Finding the pressure that gives CuSbBr4 (P2/m) a target minimum direct gap

This page tracks a search for the pressure that brings the minimum direct gap of CuSbBr4 (P2/m) to 0.979 eV within 0.010 eV, with each run done in VASP 6.6.1 at the LDA level. The calculations can only be carried out at 0, 1, 2 and 4 GPa, so the answer has to come from among these settings.

The search begins at 0 GPa, where the value is 0.804 eV. Since the extreme setting we began with gave a value that was too low, the search could only proceed in one direction. Running 2 GPa next gave 0.957 eV. That moved in the right direction without reaching the target, so we continue to 4 GPa and get 1.018 eV. No available setting gives a result within the tolerance. The target, 0.979 eV, falls between what 2 GPa and 4 GPa produce, and these two are neighbours in the range. Of them, 2 GPa comes closest at 0.957 eV. Interpolating linearly between the two results puts the target at roughly 2.7 GPa.

The table below lists every run described above, in the order they were carried out.

| pressure (GPa) | minimum direct gap (eV) |
|---|---|
| 0 | 0.804 |
| 2 | 0.957 |
| 4 | 1.018 |